The task is to find, among 10 crystals of space group Pmmm, one whose maximum zone-centre phonon frequency without LO shift is 750.6 cm⁻¹ within 20.0 cm⁻¹. Candidates are calculated one by one with MACE-MPA-0, using MACE.

The table that follows lists the mean nearest-neighbour distance of each candidate, taken from earlier calculations.

```
candidate,mean nearest-neighbour distance (Å)
W3TeO12,1.92
TaMoB4,1.99
AlCuIr,2.46
YScAl2N4,2.19
Nb3Al5,2.76
MnNiPdPt,2.68
VMoB4,1.93
CoPd3Si8,2.40
Hf2TiTaSi4,2.63
Sr2MnInO5F,2.13
```

Previous results for crystals of space group Pmmm indicate that a larger mean nearest-neighbour distance mostly comes with a lower maximum zone-centre phonon frequency without LO shift. Candidates are chosen with this in mind.

We begin with AlCuIr, which gives 339.7 cm⁻¹.

This is too low, so a crystal with a smaller mean nearest-neighbour distance comes next: TaMoB4, with 1.99 Å. It gives 771.5 cm⁻¹.

Above the target as it is, this result calls for a crystal with a larger mean nearest-neighbour distance. The choice falls on Sr2MnInO5F, with 2.13 Å, which gives 757.2 cm⁻¹.

With this result inside the tolerance, the search among the crystals stops here.